## Finding the pressure at which Si5Ge (Imm2) reaches a chosen density

For Si5Ge (Imm2), the question is what pressure gives a density of 3.185 g/cm³, within 0.010 g/cm³. Runs at different settings were calculated in CP2K with LDA. Only a fixed set of settings is available for the runs, namely 0, 2, 4, 6 and 8 GPa.

A first run is made at 4 GPa, and it gives 3.083 g/cm³. At this stage the value is too low. Since pressure raises the density, the search moved to 6 GPa, and the calculation there gave 3.138 g/cm³. A linear estimate from the last two runs gives about 7.7 GPa. The next run is therefore made at 8 GPa, the nearest available setting, and gives 3.190 g/cm³. This is within the tolerance of the target, so the search ends here.